## Which biaxial strain in the (001) plane brings VTl3Se4 (I-43m) to the wanted band gap

The question was at which biaxial strain in the (001) plane the band gap of VTl3Se4 (I-43m) reaches 1.318 eV, within 0.020 eV. I answered it with PBEsol calculations in Quantum ESPRESSO. Runs are possible at -4.5, -3, -1.5 and 0 % and at no setting in between.

At -1.5 %, the first result was 1.418 eV. The value was above the target, so I added a run at -4.5 % to see the direction. That gave 1.198 eV. Going by a straight line through the last two points, about -2.9 % should hit the target. The nearest setting, -3 %, gave 1.315 eV. This lands close enough to the target of 1.318 eV, and the search ended after three runs.

For reference, here are all of these runs in a table, in the order they were done.

| strain (%) | band gap (eV) |
|---|---|
| -1.5 | 1.418 |
| -4.5 | 1.198 |
| -3 | 1.315 |